Finding the share of Ge replaced by Hf that gives Si3Ge3N8 (Imm2) a chosen volume per atom

Let's find the share of Ge replaced by Hf at which the volume per atom of Si3Ge3N8 (Imm2) hits 9.8 Å³, within 0.1 Å³. We use Quantum ESPRESSO 7.5 with PBEsol for each run. Keep in mind that runs are possible only at 0, 33.3, 66.7 and 100 %, and at no other setting.

The first run is at 100 %, and it gives 11.1 Å³.

Since the first run sat at one end of the range and its value was already too high, there is only one direction left to go. So we move to 66.7 %, which gives 10.5 Å³.

If we draw a straight line through the last two points, it hits the target near 28 %. So we run at 33.3 %, the closest available setting, and get 9.7 Å³.

This result is close enough to the target of 9.8 Å³, which ends the search.